Reaching a target basal-plane lattice thermal conductivity at 300 K in Zn3SeS2 (P3m1) by varying the biaxial strain in the (0001) plane

We want the biaxial strain in the (0001) plane at which Zn3SeS2 (P3m1) has a basal-plane lattice thermal conductivity at 300 K of 17.6 W/(m K). A deviation of up to 0.4 W/(m K) is acceptable. The calculations use PBEsol in VASP. Runs are available only at -1.5, 0, +1.5 and +3 %.

The starting point is -1.5 %. There the value is 19.4 W/(m K). The search starts at the edge of the range of settings. That first value is already too high. So every remaining candidate lies on one side. Next comes +1.5 %. The result is 16.9 W/(m K). By a linear estimate, the target lies at about +0.7 %. The nearest setting available is 0 %, which yields 18.7 W/(m K). 0 % and +1.5 % are neighbouring settings. The target of 17.6 W/(m K) lies between their results. Neither result is within the tolerance. The closest run is +1.5 %, at 16.9 W/(m K). A straight line between the two results reaches the target at about +0.9 %.